**Determination of the biaxial strain in the (10-10) plane required for a given mean nearest-neighbour distance of TaWN2 (P-6m2)**

The target is a mean nearest-neighbour distance of 2.1620 Å for TaWN2 (P-6m2), with a tolerance of 0.0020 Å. The biaxial strain in the (10-10) plane is varied between runs, each calculated with PET-MAD-S 1.6 in UPET. At settings other than -2.25, -1.5, -0.75 and 0 %, no runs could be done.

At 0 %, the first calculation yields 2.1891 Å. It is known that stretching a crystal usually moves its atoms apart. With the current value too high, the search therefore moves to -0.75 %, where the result is 2.1777 Å.

A straight line fitted through the two latest points meets the target near -1.78 %. The closest setting available, -1.5 %, yields 2.1675 Å. Drawing a straight line through the two most recent results gives an estimate of about -1.90 %. At the nearest available setting, -2.25 %, the value is 2.1578 Å. Between the adjacent settings -2.25 % and -1.5 % the result passes the target of 2.1620 Å without either value lying within the tolerance. The nearest result is that of -2.25 %, 2.1578 Å. Interpolating linearly, the target would be reached at about -1.93 %.

Each of the runs discussed above appears in the table below, in order of execution.

```
strain (%)  mean nearest-neighbour distance (Å)
0                                        2.1891
-0.75                                    2.1777
-1.5                                     2.1675
-2.25                                    2.1578
```